One of 14 crystals that contain aluminium is to be found whose band gap is 7.68 eV, to within 0.20 eV. PBE+D3 calculations in CP2K treat one candidate at a time. The crystal structures were relaxed beforehand with PBE. Known beforehand is the mean atomic mass of every candidate:

| candidate | structure | mean atomic mass (u) |
|---|---|---|
| AlGa4In3N8 | Pm | 47.6 |
| AlGa4In3Sb8 | Pm | 101.5 |
| Al2Ga2InSb5 | Imm2 | 91.7 |
| Al2Si | CdI2 type | 27.3 |
| AlGa5N6 | R3 | 38.3 |
| AlGaIn2O6 | Cm | 42.2 |
| Al2Ga2Sb3As | Pm | 79.2 |
| Al4C | R-3m | 24.0 |
| Al3GaO6 | R3 | 24.7 |
| CaLiAlF6 | P-31c | 20.9 |
| Al2GaP3 | Cm | 36.1 |
| Lu2Al2InAs | Amm2 | 98.9 |
| AlGa6Sb7 | R3m | 92.7 |
| Al2Ga2Sb3As | Fmm2 | 79.2 |

Guide: among crystals that contain aluminium, earlier results link a higher mean atomic mass with a smaller band gap in most cases.

1. The first candidate is Al4C. Its band gap comes out as 0.00 eV.
2. Too low, so next a crystal with a lower mean atomic mass: CaLiAlF6, at 20.9 u. It gives 7.64 eV.

This matches the target of 7.68 eV, so this crystal is the one sought. The search ends after two runs.